The thickness of a film with (001) faces at which RbF (rock salt) reaches a target minimum direct gap

This section records a search for the thickness of a film with (001) faces that brings the minimum direct gap of RbF (rock salt) to 4.880 eV, with a tolerance of 0.003 eV. All runs use PBE+D3(BJ) in GPAW. The structures used had previously been relaxed with PBE. Calculations are available only at the following settings: 5.7, 11.5, 17.2 and 23 Å.

Starting at 5.7 Å, the result is 4.736 eV.
The search proceeds to 11.5 Å and obtains 4.852 eV. This follows from the first run, made at the edge of the range, having returned too low a value, which left only one side to explore.
The step was in the right direction but fell short. A run further on, at 17.2 Å, yields 4.882 eV.
That is close enough to 4.880 eV, and no further runs are made. In total three runs were needed.